**Dependence of the density of BaReO3 (P6_3mc) on the biaxial strain in the (0001) plane**

This section determines the biaxial strain in the (0001) plane that brings the density of BaReO3 (P6_3mc) to 8.45 g/cm³, to within 0.03 g/cm³, using PET-OMAD-S as implemented in UPET. Calculations are available only at the settings -2, -1, 0, +1 and +2 %.

The search begins at −1 %, where the result is 8.33 g/cm³. The value so far is too low. Since stretching a crystal usually lowers its density, the next run used −2 %, which gave 8.47 g/cm³. That result is within the tolerance, and the search is complete after two runs. Interpolation between the runs suggests that 8.45 g/cm³ is reached precisely at about −1.86 %.